This section searches 13 films that contain molybdenum for a density of states near the Fermi level of 0.72 states/eV per atom within 0.03 states/eV per atom, calculating one candidate after another with PBEsol in Quantum ESPRESSO 7.5. Known mean nearest-neighbour distance of the candidates (earlier calculations):

| candidate | crystal structure | film | mean nearest-neighbour distance (Å) |
|---|---|---|---|
| NiMo3(111) | Cu3Au type | 8.8 Å | 2.636 |
| RuMoSi(110) | half-Heusler | 6.1 Å | 2.415 |
| TaMoCN(11-20) | P3m1 | 4.4 Å | 2.087 |
| FeCoMoB4(001) | – | 12 Å, Fe at the surface | 1.932 |
| MoP2(100) | C2/m | 11.1 Å | 2.394 |
| Ta2Nb3Mo4(10-10) | – | 12 Å, Ta at the surface | 2.674 |
| MoB4(110) | Immm | 7.6 Å | 1.823 |
| MoN(10-10) | P6_3/mmc | 12.3 Å | 2.114 |
| W2Mo5(0001) | R-3m | 19.0 Å | 2.638 |
| W5Mo2(110) | C2/m | 4.3 Å | 2.484 |
| Ta5MoC6(100) | C2/m | 4.7 Å | 2.154 |
| Ta3MoC2(10-10) | – | 11 Å, Mo at the surface | 2.131 |
| CoRuMoB4(001) | – | 12 Å, Ru at the surface | 1.955 |

For films that contain molybdenum, earlier results indicate that the density of states near the Fermi level is mostly higher where the mean nearest-neighbour distance is larger. The search uses this as a guide.

1. The first run, on NiMo3(111), yields 1.24 states/eV per atom.
2. Since the value lies above the target, Ta5MoC6(100) is chosen for its smaller mean nearest-neighbour distance of 2.154 Å. It yields 0.73 states/eV per atom.

This crystal is the one sought, and the search ends after two runs.